For BaBiBrO2 (I4mm), the aim is to locate the strain along [110] under uniaxial stress at which the mean nearest-neighbour distance equals 2.5488 Å within 0.0005 Å. The runs below were done with PBEsol+D3(BJ) in SIESTA. Calculations for this entry are available only at -2, -1, 0, +1 and +2 %.

At -2 %, the starting point, the calculation yields 2.5339 Å. So far the result is too low. It is known that stretching a crystal usually moves its atoms apart, so 0 % is the natural next step, and it gives 2.5463 Å.

The direction is right but the distance too short. At +1 %, further along, the value comes out at 2.5474 Å. A straight line through the last two runs reaches the target at about +2.3 %. The nearest available setting is +2 %, which gives 2.5487 Å. The value is close enough to the target of 2.5488 Å, which ends the search after four runs.